HfWC2 (R-3m): which biaxial strain in the (11-20) plane gives a volume per atom of 11.17 Å³, to within 0.03 Å³? Calculations with PBE in VASP should answer this. Calculations are limited to the settings -1.2, 0, +1.2 and +2.4 %.

The first calculation, at 0 %, comes out at 11.35 Å³. As the value is too high and stretching a crystal usually gives it more volume, the search moves to -1.2 %. This gives 11.16 Å³. That meets the target of 11.17 Å³ within tolerance. No further runs needed.